**Volume per atom of In2CdTe2Se2 (C2) as a function of strain along [100] under uniaxial stress**

The task is to find the strain along [100] under uniaxial stress at which the volume per atom of In2CdTe2Se2 (C2) reaches 34.6 Å³, within 0.1 Å³. SevenNet-l3i5 calculations in SevenNet provide the answer. We can run calculations only at -3, -1.5, 0, +1.5 and +3 %.

Starting at -1.5 %, the result is 33.8 Å³. The current result is too low, and stretching a crystal usually gives it more volume. The search therefore tries +1.5 % next and obtains 34.3 Å³. A linear estimate from the last two results points to roughly +3.3 %, so the next run goes to +3 %, the closest available setting, and returns 34.6 Å³. The result lies within the tolerance, which ends the search after three runs.

The runs described above appear below in chronological order.

<table>
<tr><th>strain (%)</th><th>volume per atom (Å³)</th></tr>
<tr><td>-1.5</td><td>33.8</td></tr>
<tr><td>1.5</td><td>34.3</td></tr>
<tr><td>3</td><td>34.6</td></tr>
</table>